Aim of these runs: find the biaxial strain in the (100) plane at which the minimum direct gap of PbTiO3 (Amm2) comes to 2.370 eV within 0.020 eV. Method: PBE, program: Quantum ESPRESSO 7.5. I can only run the calculations at -3, -2, -1 and 0 %.

At 0 % the first run gives 2.655 eV. My first run was at one end of the range of settings, and its value came out too high. That leaves only settings on one side, so I ran -1 % next. It gives 2.564 eV. A straight line through the last two runs reaches the target at about -3.1 %. The nearest available setting is -3 %, which gives 2.198 eV. Taking the last two points as a straight line puts the target at roughly -2.1 %, so I go to -2 %, the nearest setting. It gives 2.383 eV. This is close enough to 2.370 eV, and the search ends.